In-plane stress of Sr2MgB2O6 (C2/m) as a function of biaxial strain in the (010) plane

For Sr2MgB2O6 (C2/m), the question is which biaxial strain in the (010) plane gives an in-plane stress of −1.7 GPa within 0.3 GPa. Each run is a MACE-MPA-0 calculation in MACE 0.3.16. Calculations are available only at -1.5, -0.75, +0.75 and +1.5 %.

A first calculation at +1.5 % yields 2.7 GPa. So far the value is too high. It is known that more stretching needs more tensile stress. Accordingly −0.75 % is tried next and yields −1.6 GPa. With this run the target of −1.7 GPa is reached within the tolerance, after two runs in all.